The task: find, among 10 films with (111) faces, a crystal whose work function is 3.50 eV, within 0.05 eV. Each candidate gets its own PBE calculation in Quantum ESPRESSO.

The table lists the mean nearest-neighbour distance of every candidate, taken from earlier calculations.

<table>
<tr><th>candidate</th><th>crystal structure</th><th>film</th><th>mean nearest-neighbour distance (Å)</th></tr>
<tr><td>Ru(111)</td><td>fcc</td><td>8.8 Å</td><td>2.6136</td></tr>
<tr><td>Ti3Sn(111)</td><td>Cu3Au type</td><td>9.6 Å</td><td>2.8122</td></tr>
<tr><td>GaFe3(111)</td><td>Cu3Au type</td><td>4.2 Å</td><td>2.4566</td></tr>
<tr><td>Ir4Ru2P3(111)</td><td>–</td><td>10 Å, Ru at the surface</td><td>2.3985</td></tr>
<tr><td>NiSi2(111)</td><td>fluorite</td><td>12.6 Å</td><td>2.3364</td></tr>
<tr><td>Al(111)</td><td>fcc</td><td>21.0 Å</td><td>2.8539</td></tr>
<tr><td>Co2CuSi3(111)</td><td>–</td><td>12 Å, Cu at the surface</td><td>2.2892</td></tr>
<tr><td>Mg2Pb(111)</td><td>antifluorite</td><td>12.0 Å</td><td>2.9351</td></tr>
<tr><td>Zr2Al3Ir3(111)</td><td>–</td><td>9 Å, Al at the surface</td><td>2.7165</td></tr>
<tr><td>Nb2Co3Ir3(111)</td><td>–</td><td>9 Å, Co at the surface</td><td>2.5631</td></tr>
</table>

Earlier results for films with (111) faces show that those with a larger mean nearest-neighbour distance mostly have a smaller work function. We use this to guide the choice. We start with Nb2Co3Ir3(111), whose work function comes out at 4.51 eV. The value is too high. Next comes Mg2Pb(111), whose mean nearest-neighbour distance of 2.9351 Å is larger, and it gives 3.40 eV. Joining the last two results with a straight line, we expect the target near a mean nearest-neighbour distance of 2.9016 Å. The nearest candidate left is Al(111), with 2.8539 Å. It yields 4.02 eV. After three runs, we stop the search. The rule and the results point to a mean nearest-neighbour distance between 2.8539 Å and 2.9351 Å, and no candidate we have not yet tried lies in that window. Mg2Pb(111) comes closest, with 3.40 eV.